### Finding the shear strain between [010] and [001] that gives Pt4RuMoSi6 (Pm) a chosen mean nearest-neighbour distance

We want to know at which shear strain between [010] and [001] the mean nearest-neighbour distance of Pt4RuMoSi6 (Pm) comes to 2.419 Å, allowing a deviation of 0.001 Å. Calculations with PBEsol in VASP give the answer. The set of allowed settings is limited to 0, +1.12, +2.25 and +3.38 %.

At +1.12 %, the first run gives a value of 2.424 Å. This is too high, and a single run does not show which way to go. So a second run is made at +3.38 %. It gives 2.414 Å. From the last two runs, a linear estimate gives about +2.2 %. The run at +2.25 %, the nearest setting available, yields 2.419 Å. This is within the tolerance, so the search ends after three runs.

Here is an overview of all the runs, given in the same order as they were made.

```json
[
  {"strain (%)": 1.12, "mean nearest-neighbour distance (Å)": 2.424},
  {"strain (%)": 3.38, "mean nearest-neighbour distance (Å)": 2.414},
  {"strain (%)": 2.25, "mean nearest-neighbour distance (Å)": 2.419}
]
```